PBE+D3(BJ) calculations in VASP are used to find the pressure at which Hg2GeSnO5 (P3m1) has a mean nearest-neighbour distance of 2.160 Å, to within 0.001 Å. Runs are limited to 0, 1.5, 3 and 4.5 GPa.

First run at 0 GPa: 2.169 Å. Current value: too high. It is known that pressure usually brings the atoms closer together. This points to 1.5 GPa as the next setting, and it gives 2.165 Å.

Drawing a straight line through the last two results gives about 3.4 GPa. 3 GPa is the nearest setting and yields 2.160 Å. Within tolerance at 3 GPa (2.160 Å). Total: three runs.